**Searching among crystals of space group P-4m2 for a wanted mean nearest-neighbour distance**

In this part I wanted to find out which of 8 crystals of space group P-4m2 has a mean nearest-neighbour distance of 2.6385 Å, within 0.0200 Å. I calculated the mean nearest-neighbour distance for one candidate at a time with PBEsol in Quantum ESPRESSO 7.5.

Since the mean atomic mass was already available for all candidates, I collected it in this table.

```
candidate   mean atomic mass (u)
ZrHfSe4                       98
ZrHf3O8                       63
NbAl2W5                      133
KLiH2S2                       19
Hf2Ni2SiGe                    96
Hg2TeS                       140
InAsN2                        54
GeSn2Pb4C                    144
```

Since earlier results for crystals of space group P-4m2 show that a higher mean atomic mass mostly means a larger mean nearest-neighbour distance, I used the mean atomic mass to decide where to look next.

The search started with InAsN2, whose mean nearest-neighbour distance turned out to be 2.0955 Å. To bring the result up, I went to Hg2TeS, which has a higher mean atomic mass (140 u). Its result was 2.6419 Å. I took this crystal as the answer, having made two runs.